# Matching a wanted formation energy among crystals that contain arsenic

The question is which of 14 crystals that contain arsenic has a formation energy of 0.69 eV/atom, within 0.05 eV/atom. The formation energy is calculated with rVV10 in VASP 6.6.1, for one candidate at a time. Earlier calculations give the mean nearest-neighbour distance for every candidate. They are listed below.

| candidate | structure | mean nearest-neighbour distance (Å) |
|---|---|---|
| Ca2Hg2SbAs | P4mm | 2.8660 |
| ScPbAsI2 | P-6m2 | 3.0208 |
| AsPTe3 | C2/m | 2.8432 |
| B4AsN3 | Amm2 | 1.5584 |
| B2AsN | P-6m2 | 1.7719 |
| Mg3Sb2As4 | P-43m | 2.7728 |
| VSnAs2Cl2 | P2/m | 2.4876 |
| AlB5As6 | P-62m | 2.0126 |
| GaBAs2 | P-6m2 | 2.2120 |
| AlAs2P | P-3m1 | 2.4543 |
| As2TeH4C | P2_1/c | 1.6282 |
| LuPbAsI2 | P-6m2 | 3.0729 |
| Bi5AsTe3Se3 | P3m1 | 3.0436 |
| Al2InAs3 | P3m1 | 2.6980 |

Earlier results for crystals that contain arsenic show that those with a larger mean nearest-neighbour distance mostly have a lower formation energy. This guides the choice.

The search starts with Mg3Sb2As4. It gives -0.11 eV/atom.

This lies below the target. A crystal with a smaller mean nearest-neighbour distance is tried next: B2AsN, at 1.7719 Å. The result is 0.69 eV/atom.

The value is close enough to 0.69 eV/atom. This crystal is therefore the answer.